# Locating the share of Si replaced by Sn that yields the required volume per atom in SiGe (zinc blende)

Runs with PET-OMAD-S in UPET are used to determine the share of Si replaced by Sn at which SiGe (zinc blende) has a volume per atom of 23.5 Å³, within 0.3 Å³. Results can only be obtained for 0, 25, 50, 75 and 100 %.

The first run, at 50 %, gives 24.6 Å³. Too high, but with only one point the direction is unclear. A second run at 75 % gives 26.5 Å³. The last two runs, joined by a straight line, reach the target at approximately 36 %. The next run is therefore at 25 %, which gives 22.9 Å³. The search stops here with no setting inside the tolerance. Between the neighbouring settings 25 % and 50 % the result passes 23.5 Å³, and a straight line through the two results reaches it at roughly 34 %. The closest actual result is that of 25 %, 22.9 Å³.